## Which of the crystals with the spinel structure that contain oxygen has the wanted minimum direct gap

Among 10 crystals with the spinel structure that contain oxygen, I look for one with a minimum direct gap of 0.813 eV, within 0.200 eV, calculating one candidate at a time with PBE in CP2K 2026.2. For the structures, I rely on relaxations done with PBEsol before the present calculations. For each candidate, the mean atomic mass is already known. The table gives it.

```
candidate  mean atomic mass (u)
ZnAl2O4                      26
MgSc2O4                      25
ZnGa2O4                      38
Al2GeO4                      27
MgAl2O4                      20
Na2WO4                       42
MnRh2O4                      46
Sc2ZnO4                      31
Al2CoO4                      25
ZnRh2O4                      48
```

For crystals with the spinel structure that contain oxygen, earlier results show the minimum direct gap mostly falling as the mean atomic mass rises. I use this to pick the next candidate. First comes MgAl2O4. Its minimum direct gap is 5.283 eV. Too high, so I move to a higher mean atomic mass. ZnRh2O4 has 48 u and comes out at 0.918 eV. This lies within the tolerance, so the search ends with this crystal after two runs.